Selecting films that contain platinum by their density of states near the Fermi level: a worked example

We search 13 films that contain platinum for one with a density of states near the Fermi level of 0.9 states/eV per atom, within 0.1 states/eV per atom. One candidate at a time is calculated with r2SCAN in the unnamed code.

Earlier calculations give the mean nearest-neighbour distance of each candidate, as listed below.

```
candidate         crystal structure                     film  mean nearest-neighbour distance (Å)
Pd2Pt(001)                   I4/mmm                   17.8 Å                                2.754
Al2Cu2Pt(001)                  C2/m                   13.4 Å                                2.487
Pd5PtSi3(010)                  Amm2                   16.7 Å                                2.421
PtSi(100)                      Pnma                   11.2 Å                                2.386
Ta3V13Pt2(101)                    –  11 Å, Ta at the surface                                2.531
PtS2(110)                      Pa-3                   10.3 Å                                2.272
Cu4Pt(001)                     Immm                    6.5 Å                                2.497
Co2PtSi6(001)                  Immm                   11.5 Å                                2.289
PtRu3(100)                     Imm2                    8.1 Å                                2.576
Ni4PdPt2(11-20)                 R3m                    4.0 Å                                2.450
Ni2Pd3PtSi3(010)               Amm2                    5.3 Å                                2.307
PdPt2(110)                   I4/mmm                    9.8 Å                                2.735
V8Pt(101)                    I4/mmm                    8.6 Å                                2.456
```

For films that contain platinum, earlier results give a useful rule: when the mean nearest-neighbour distance is larger, the density of states near the Fermi level is mostly higher too. The choice below follows this rule.

1. First, Al2Cu2Pt(001) is calculated. The result is a density of states near the Fermi level of 0.3 states/eV per atom.
2. This is too low, so the next candidate should have a larger mean nearest-neighbour distance. We take PdPt2(110), whose mean nearest-neighbour distance is 2.735 Å. It gives 1.7 states/eV per atom.
3. From the last two results, a straight line points to a mean nearest-neighbour distance near 2.593 Å. PtRu3(100) is nearest among those left, with 2.576 Å, and gives 1.4 states/eV per atom.
4. The result is above the target. The next choice is a crystal with a smaller mean nearest-neighbour distance: Cu4Pt(001), at 2.497 Å. It gives 0.4 states/eV per atom.
5. Linear estimate: a mean nearest-neighbour distance of about 2.537 Å. Nearest candidate left: Ta3V13Pt2(101), with 2.531 Å. Result: 0.9 states/eV per atom.

The result lies within the tolerance around the target, which makes this crystal the answer to the search.